Among 12 crystals that contain tantalum, the aim is to find one with a density of states near the Fermi level of 0.61 states/eV per atom, within 0.03 states/eV per atom, by calculating the density of states near the Fermi level with LDA in Elk for one candidate after another. The structures used here had been relaxed beforehand with r2SCAN.

The table below lists the mean atomic mass, already known, for each candidate.

\begin{tabular}{lrr}
\hline
candidate & structure & mean atomic mass (u) \\
\hline
ZrTaW & Imma & 152 \\
NaTaP2 & R-3m & 66 \\
TaCo2Ir & P4/mmm & 123 \\
TaNi3 & Pmmn & 89 \\
Ta2Ag3 & I4/mmm & 137 \\
TiTaC2 & C2/m & 63 \\
Ta3Nb2 & I4/mmm & 146 \\
TaAl3 & Cmmm & 65 \\
Ta4NbN5 & P-6m2 & 89 \\
TaNbW2 & P2/m & 160 \\
Ta3W5 & Pmmm & 183 \\
TaNbSi2 & R-3m & 83 \\
\hline
\end{tabular}

Among crystals that contain tantalum, a higher mean atomic mass has mostly gone with a higher density of states near the Fermi level in earlier results, and this guides the search.

The search starts with TaCo2Ir, which gives 0.83 states/eV per atom. Too high a result calls for a lower mean atomic mass, and TaNi3, with 89 u, gives 0.62 states/eV per atom. The crystal thus meets the target within the tolerance, and the search ended.